To find which of 11 crystals of space group Imm2 that contain nitrogen has a minimum optical phonon frequency of 31.27 cm⁻¹ within 4.00 cm⁻¹, candidates are calculated singly with PET-OMat-S+D3(BJ) in UPET 0.3.1. Earlier calculations provide the bulk modulus of all candidates. They are listed here.

| candidate | bulk modulus (GPa) |
|---|---|
| Ga2B3PN4 | 223 |
| Ge3Sn3N8 | 186 |
| Hf3Si3N8 | 160 |
| YScInN3 | 173 |
| Zr3Si3N8 | 156 |
| In2B3PN4 | 193 |
| GaB3P2N2 | 56 |
| Zr3Ge3N8 | 177 |
| AlB3P2N2 | 57 |
| Al2InP2N | 98 |
| AlGa4In2N7 | 162 |

Among crystals of space group Imm2 that contain nitrogen, a higher bulk modulus has mostly gone with a higher minimum optical phonon frequency in earlier results. The search uses this to pick the next candidate.

For YScInN3, the first candidate, the minimum optical phonon frequency comes out as 123.58 cm⁻¹. This is too high, so a crystal with a lower bulk modulus is next: GaB3P2N2, at 56 GPa. It gives 22.19 cm⁻¹. The last two results, joined by a straight line, point to a bulk modulus of about 66 GPa. AlB3P2N2, at 57 GPa, is the closest left and gives 32.87 cm⁻¹. This is the crystal sought. The search took three runs.